Which strain along [100] under uniaxial stress gives ZrI4 (P2/c) a density of 4.98 g/cm³, within 0.01 g/cm³? We address this with PBE+D3(BJ) calculations in GPAW. Calculations are available only at -2.4, -1.2, 0, +1.2 and +2.4 %.

Our first run uses +2.4 % and returns 4.94 g/cm³. The result to date is too low. The next step follows from the fact that stretching a crystal usually lowers its density. Setting +1.2 % gives 4.98 g/cm³. With this result inside the tolerance, the search stops.